Using PBEsol in GPAW 26.7.0, candidates from 10 films that contain magnesium are calculated one after another until one has an electron affinity of 2.8 eV, within 0.1 eV. Structural relaxation used a different method, r2SCAN. Known band gap of the candidates, from earlier calculations, is listed below.

\begin{tabular}{lrrr}
\hline
candidate & crystal structure & film & band gap (eV) \\
\hline
MgPb2Te2Se(110) & I4mm & 6.3 Å & 0.7 \\
MgCdHgTe3(010) & Imm2 & 4.6 Å & 1.8 \\
Mg5Te3Se2(100) & C2/m & 13.7 Å & 1.1 \\
MgTe(110) & rock salt & 8.4 Å & 0.9 \\
Mg2TeSe(11-20) & – & 8 Å, Te at the surface & 2.7 \\
MgO(001) & – & 8 Å, Mg at the surface & 3.8 \\
SrMgSe2(110) & P4/mmm & 11.8 Å & 1.1 \\
MgCd2Te2Se(010) & Cm & 9.0 Å & 1.8 \\
MgSiO3(001) & C2/c & 7.4 Å & 3.0 \\
MgCd5SeS5(10-10) & P31m & 18.6 Å & 1.6 \\
\hline
\end{tabular}

Guide for films that contain magnesium, from earlier results: a larger band gap mostly comes with a smaller electron affinity. For Mg5Te3Se2(100), the first candidate, the result is 4.1 eV. The result exceeds the target, so the search moves to a larger band gap: Mg2TeSe(11-20) (2.7 eV) yields 3.4 eV. Above the target. A larger band gap is tried with MgO(001) (3.8 eV), which gives 1.6 eV. On a straight line through the last two points, the target lies near a band gap of 3.1 eV. MgSiO3(001) (3.0 eV) is nearest and yields 2.8 eV. This is the crystal the search was for, and no further candidate is checked.